Finding the biaxial strain in the (0001) plane that gives Mg4Zn3O7 (R-3m) a target density

For Mg4Zn3O7 (R-3m), the goal is a density of 5.308 g/cm³ within 0.010 g/cm³, and rigid-ion Morse calculations in LAMMPS are used to find the biaxial strain in the (0001) plane that achieves it. Runs were possible at -3, -2, -1 and 0 % and at no other settings, which limits the question to these points.

Starting at 0 %, the calculation returns 5.158 g/cm³. The value so far was too low. Because stretching a crystal usually lowers its density, the next run used -2 %, which gave 5.305 g/cm³. The value is therefore acceptable, and the search concludes after two runs in total.